Among 10 crystals of space group P-3m1, we want one whose density is 5.12 g/cm³, within 0.30 g/cm³. The density is calculated for each candidate in turn, with r2SCAN in VASP 6.6.1. The table gives the mean atomic mass of each candidate, which is known in advance.

| candidate | mean atomic mass (u) |
|---|---|
| Hf4Mo2CN5 | 82.3 |
| Y3Sc2InN6 | 46.3 |
| Ta2CN | 97.0 |
| ZrTi2N3 | 38.2 |
| LaYO3 | 55.2 |
| Cu5Au3Sb8 | 117.7 |
| ZnMoN2 | 47.3 |
| Mg4ZnCdO6 | 30.9 |
| Ti4W2CN | 73.1 |
| Ba3Sc2HfO9 | 55.0 |

For crystals of space group P-3m1, earlier results point to a trend: the mean atomic mass and the density mostly rise together. So a higher mean atomic mass suggests a higher density, and we pick accordingly.

For the first candidate, Y3Sc2InN6, the density is 5.80 g/cm³. Above target, so on to ZrTi2N3, where the mean atomic mass is lower (38.2 u). It gives 6.10 g/cm³. ZrTi2N3 moved us further from the target, contrary to the rule of thumb. So mean atomic mass alone does not decide it, and we continue. Since the value is too high, we try Mg4ZnCdO6, which has a lower mean atomic mass of 30.9 u. Result: 5.15 g/cm³. The search is done, since this crystal is the match. Total: three runs.